This section describes a search over 11 crystals that contain hafnium. The target is a formation energy of -3.0633 eV/atom, with a tolerance of 0.1000 eV/atom, and each formation energy is computed with PBEsol in VASP, one candidate at a time. The candidates and their volume per atom, as known from earlier calculations, are these:

| candidate | structure | volume per atom (Å³) |
|---|---|---|
| SrHfTi2O6 | R32 | 11.437 |
| HfTiO2 | P321 | 11.182 |
| Sr2HfTiO6 | I4/m | 12.612 |
| HfPbO3 | Amm2 | 14.060 |
| CaHf2PbO6 | Pmm2 | 13.786 |
| Zr4Hf2CN5 | C2/m | 11.803 |
| HfVO4 | P-4m2 | 9.946 |
| Hf2Nb2CrN5 | I4/mmm | 10.540 |
| Hf3Ge3N8 | P-6 | 14.499 |
| Zr3Hf3AlSn | R3 | 20.784 |
| HfPtSi2 | Pmc2_1 | 16.031 |

For crystals that contain hafnium, earlier calculations show that the formation energy is mostly higher where the volume per atom is larger. We made use of this trend when choosing candidates. The first candidate is HfPbO3, and its formation energy comes out as -2.6585 eV/atom. Since the value is too high, the next choice is Sr2HfTiO6, with a smaller volume per atom of 12.612 Å³. Its result is -3.3870 eV/atom. A linear estimate from the last two results gives a volume per atom of about 13.255 Å³. The closest remaining candidate is CaHf2PbO6, at 13.786 Å³. It gives -3.0241 eV/atom. This is within the tolerance of the target value, so this crystal is the one we wanted and no further candidates need to be checked.